**Work function among films that contain germanium**

Which of 11 films that contain germanium has a work function of 4.301 eV, within a tolerance of 0.030 eV? To answer this, the work function is computed for each candidate in turn with r2SCAN+rVV10 in the unnamed plane-wave code. Previous calculations have established the mean nearest-neighbour distance of each candidate, and these values are summarized in the table.

\begin{tabular}{lrrr}
\hline
candidate & crystal structure & film & mean nearest-neighbour distance (Å) \\
\hline
NiGe(100) & Pnma & 10.6 Å & 2.34 \\
HfTiSi2Ge2(110) & F222 & 4.3 Å & 2.57 \\
NiRuGe2(100) & P2\_1 & 9.5 Å & 2.40 \\
HfNiGe(110) & half-Heusler & 10.2 Å & 2.45 \\
Th2SiGe(010) & Pmc2\_1 & 17.6 Å & 2.88 \\
TiNiGe(110) & half-Heusler & 5.9 Å & 2.37 \\
ThRu2Ge2(100) & I4/mmm & 8.5 Å & 2.55 \\
SiGe2Pb3C6(10-10) & P31m & 15.6 Å & 1.99 \\
ZrFe6Ge4(0001) & R-3m & 13.1 Å & 2.54 \\
NiPtSiGe(010) & P2\_1/m & 7.1 Å & 2.31 \\
YRh2Ge2(100) & I4/mmm & 6.1 Å & 2.53 \\
\hline
\end{tabular}

Earlier results for films that contain germanium show that those with a larger mean nearest-neighbour distance mostly have a smaller work function, and this tendency guides the choice of candidates.

For NiRuGe2(100), the first candidate, the work function is found to be 4.504 eV. This result is too high, so a crystal with a larger mean nearest-neighbour distance is taken next: YRh2Ge2(100), whose mean nearest-neighbour distance is 2.53 Å. It gives 4.287 eV. Accordingly, this is the crystal sought, and no further candidates need to be examined.